## Search among crystals of 5 elements for a crystal with a specified effective hole mass

To identify a crystal with an effective hole mass of 0.23 mₑ (tolerance 0.05 mₑ) among 10 crystals of 5 elements, r2SCAN calculations were run in VASP 6.6.1 for one candidate at a time. Values of the band gap from earlier calculations are given for all candidates in the table that follows.

```
candidate             band gap (eV)
ScAlCdTe2S2 (C2)               2.02
YAl2CNO (R-3m)                 0.56
Cs2AgAuBr3Cl3 (Fmm2)           0.61
YSc8Ga2InN12 (C2/m)            0.83
Ga4B2SbAsP4 (C222)             0.38
CaZrHfPbO6 (R3m)               4.15
CsSnIBrCl (P4/mmm)             0.41
Al5Ga3In4As6P6 (P1)            1.09
KLaZrHfO6 (I-4)                4.38
LaLuScAlO6 (R3)                4.42
```

Among crystals of 5 elements, earlier results showed that the effective hole mass was mostly larger where the band gap was larger, and candidates were chosen accordingly.

The initial candidate, KLaZrHfO6, gave an effective hole mass of 1.33 mₑ. The next candidate, Al5Ga3In4As6P6, was chosen for its smaller band gap of 1.09 eV, because the previous value was too high. It gave 0.27 mₑ. This matched the target of 0.23 mₑ within the tolerance, so this crystal was the one being looked for.